## Adjusting strain along [0001] under uniaxial stress to reach a chosen mean nearest-neighbour distance in AlNi4As3 (P-6m2)

The task was to determine at which strain along [0001] under uniaxial stress AlNi4As3 (P-6m2) has a mean nearest-neighbour distance of 2.3802 Å to within 0.0006 Å. I answered it with PBEsol runs in VASP 6.6.1. Calculations can be carried out at -1.5, -1, -0.5 and 0 % and at no other setting.

At -1.5 %, the first result was 2.3788 Å. The value so far is too low. Since stretching a crystal usually moves its atoms apart, I moved to -1 %, which gave 2.3820 Å. I found no setting that gives 2.3802 Å within the tolerance. The settings -1.5 % and -1 % are adjacent, and their results lie on either side of the target without reaching it. Of the two, -1.5 % comes closest with 2.3788 Å. Interpolating linearly, the target would be reached at about -1.28 %.